SiC (P3m1): the strain along [1-100] under uniaxial stress required for a prescribed volume per atom

For SiC (P3m1), we searched for the strain along [1-100] under uniaxial stress yielding a volume per atom of 10.732 Å³ within 0.020 Å³, with each run calculated at the PBE level in VASP 6.6.1. Runs can be carried out only at 0, +1.2, +2.4 and +3.6 %, with no intermediate settings.

We began at 0 %, which yields 10.496 Å³. It is known that stretching a crystal usually gives it more volume. As the value reached so far is too low, the search moves to the side this points to, where +1.2 % gives 10.587 Å³. From a straight line through the last two points, the target should lie at roughly +3.1 %. The run at +3.6 %, the nearest setting available, yields 10.774 Å³. Since the target falls between the values at +1.2 % and +3.6 %, we chose +2.4 %, which lies in between, and obtained 10.680 Å³. Although the target of 10.732 Å³ falls between the results for +2.4 % and +3.6 %, which are neighbours among the available settings, neither lies within the tolerance. We therefore report +3.6 % as the closest setting, with 10.774 Å³. A straight line through the two results crosses the target at about +3.1 %.